Among 13 films that contain lithium, a crystal with a surface energy of 0.54 J/m² (tolerance 0.07 J/m²) was sought. Each candidate was calculated in turn with r2SCAN in the unnamed plane-wave code.

Previously calculated mean nearest-neighbour distances of the candidates are listed below.

```
candidate	crystal structure	film	mean nearest-neighbour distance (Å)
Li2PtSb(110)	F-43m	9.0 Å	2.619
Li2TiF6(001)	P4_2/mnm	18.1 Å	1.891
Li9Bi2Sb(001)	Immm	14.0 Å	2.769
Na5LiC6(010)	Imm2	18.2 Å	1.882
LiC6(10-10)	P6/mmm	7.5 Å	1.483
LiNbO3(001)	C2/c	9.8 Å	1.857
LiCuS(11-20)	P6_3/mmc	5.8 Å	2.253
LiInO2(100)	I4_1/amd	10.8 Å	2.143
LiTiO2(100)	I4_1/amd	4.1 Å	1.944
LiNi2Sn(110)	Heusler	6.4 Å	2.450
LiGeBO4(100)	I-4	6.8 Å	1.594
Li3SbO4(100)	I4/mmm	6.2 Å	1.976
CaLi2SiO4(100)	I-42m	7.5 Å	1.782
```

The candidates were ordered using a trend found in earlier results for films that contain lithium: those with a larger mean nearest-neighbour distance mostly had a lower surface energy. The search started with LiNi2Sn(110), which gave 1.18 J/m². Since the value exceeded the target, Li9Bi2Sb(001) was chosen for its larger mean nearest-neighbour distance of 2.769 Å. The result was 0.54 J/m². This crystal matched the requirement, and the search ended after two runs.